# A target volume per atom sought within crystals that contain aluminium

Which of 11 crystals that contain aluminium has a volume per atom of 19.789 Å³, to within 0.600 Å³? Candidates are calculated one after another with HSE06 in VASP. Each candidate is listed below with its previously known mean atomic mass.

| candidate | mean atomic mass (u) |
|---|---|
| NaAlCd2Te4 (I-42m) | 98.15 |
| InAlN2 (P3m1) | 42.45 |
| Al2BP3 (Imm2) | 26.28 |
| Sc3AlN4 (Cmmm) | 27.23 |
| AlO (Immm) | 21.49 |
| AlAgSe2 (I-42d) | 73.20 |
| Zn2AlCuTe4 (Aem2) | 91.46 |
| AlIn3O4 (Amm2) | 54.43 |
| AlGaTeS2 (P4_3) | 57.69 |
| Nb6AlGa (Pm-3) | 81.77 |
| AlGa3Te2S4 (Cm) | 61.96 |

The search is guided by earlier results for crystals that contain aluminium: in these, a higher mean atomic mass is mostly accompanied by a larger volume per atom. InAlN2 is taken as the starting candidate, and its volume per atom is found to be 12.862 Å³. This lies below the target. With its higher mean atomic mass of 61.96 u, AlGa3Te2S4 is calculated next and gives 26.078 Å³. Linear estimation from the two latest results points to a mean atomic mass near 52.68 u. The remaining candidate closest to this is AlIn3O4 (54.43 u), for which the result is 16.736 Å³. From the last two results, a linear estimate suggests a mean atomic mass of about 56.89 u. The nearest candidate still available is AlGaTeS2, with a mean atomic mass of 57.69 u. It returns 25.960 Å³. After four runs, the search is closed without a result. The rule used to select candidates, taken together with the values already computed, places the required mean atomic mass between 54.43 u and 57.69 u. No untried candidate lies in this range. Of the crystals examined, AlIn3O4 came nearest, with 16.736 Å³.